Search over biaxial strain in the (0001) plane for a chosen density of Si3Ge (P3m1)

The aim was to find the biaxial strain in the (0001) plane at which the density of Si3Ge (P3m1) reached 3.095 g/cm³, within 0.010 g/cm³. This was determined by calculations with Tersoff in LAMMPS 22 Jul 2025. The available settings were limited to -2.4, -1.2, 0, +1.2 and +2.4 %, and no runs were made at other values.

The first run, at −1.2 %, gave 3.212 g/cm³.
The result up to this point was too high. Because stretching a crystal usually lowers its density, the setting was changed to +1.2 %. This gave 3.099 g/cm³.
The result lay within the tolerance around the target of 3.095 g/cm³, so no further run was made.